**GaInP2 (Cm): biaxial strain in the (001) plane required for a target strain normal to the plane**

The task is to find the biaxial strain in the (001) plane that brings the strain normal to the plane of GaInP2 (Cm) to 0.4 %, within 0.1 %, with PET-OMat-S calculations in UPET. Runs could be performed at -1, -0.5, +0.5 and +1 % and at no other settings.

A first calculation at +0.5 % gives -0.4 %.

The value so far is too low. Since a crystal that is stretched in a plane usually gets thinner across it, the next setting is -0.5 %, which gives 0.4 %. The result meets the target of 0.4 % within the tolerance, so the search stops here.